**Finding the biaxial strain in the (001) plane that gives PbTiO3 (P4mm) a target maximum zone-centre phonon frequency without LO shift**

Here I determine, with vdW-DF-C09 calculations in SIESTA 5.4.2, the biaxial strain in the (001) plane at which PbTiO3 (P4mm) has a maximum zone-centre phonon frequency without LO shift of 556.29 cm⁻¹ within 1.00 cm⁻¹. I could only run the calculations at 0, +1.2, +2.4 and +3.6 %.

My first run is at +3.6 % and yields 548.09 cm⁻¹.

The first run uses the setting at one end of the range and gives a value that is too low. Only settings on one side remain, so +2.4 % comes next. It gives 555.68 cm⁻¹.

It meets the target of 556.29 cm⁻¹ within the tolerance, so I made no further runs.